## Which biaxial strain in the (100) plane gives HfIrRu2O8 (Pmmm) the wanted mean nearest-neighbour distance

The question is at which biaxial strain in the (100) plane the mean nearest-neighbour distance of HfIrRu2O8 (Pmmm) reaches 2.0318 Å, within 0.0020 Å. I answered it with PBE calculations in VASP 6.6.1. The available settings for runs are 0, +1.5, +3 and +4.5 %, and no others.

At 0 %, the first run gives 1.9955 Å. The value so far is too low. Since stretching a crystal usually moves its atoms apart, the next run was +3 %, which gave 2.0249 Å. The last step went the right way but not far enough, so the next run is at +4.5 %, further on. It gives 2.0331 Å. That is within the tolerance of the target, so the search ends here. Between the runs, interpolation gives 2.0318 Å at about +4.26 %.